Which of 9 crystals that contain tungsten has a band gap of 1.61 eV, within 0.05 eV? To find out, I calculated the band gap with PBE+D3(BJ) in the unnamed plane-wave code for one candidate after another.

Here are the candidates with their volume per atom, as found in earlier calculations:

| candidate | structure | volume per atom (Å³) |
|---|---|---|
| WS2 | R3m | 17.39 |
| WSe2 | P1 | 21.74 |
| ZnW2Br4 | P-3m1 | 21.21 |
| WSe2 | C2 | 21.74 |
| WS2 | P2_1 | 18.19 |
| WSe2 | R3m | 19.86 |
| WBrCl3O | P1 | 24.48 |
| W2N | P4/mmm | 12.18 |
| WC | WC type | 10.33 |

The choice of candidates follows earlier results for crystals that contain tungsten: there, those whose volume per atom is larger mostly have a band gap that is larger as well. I started with WSe2 (R3m), whose band gap came out as 1.05 eV. That is too low, so I moved to a crystal with a larger volume per atom: WBrCl3O, at 24.48 Å³. It gave 1.59 eV. Since this result is within the tolerance, I stopped here. This is the crystal the search was for.